At what pressure does the lattice parameter a of Co (hcp) come to 2.4240 Å, within 0.0050 Å? To find out, calculations were run with PET-OMat-S in UPET. Calculations are available only at the settings 0, 5, 10, 15 and 20 GPa.

The search begins at 10 GPa, where the result is 2.4089 Å. It is established that pressure usually shortens the lattice parameters. Since the value so far is too low, the search moved to 5 GPa, where the calculation gave 2.4224 Å. That result is within the tolerance, and the search is complete after two runs.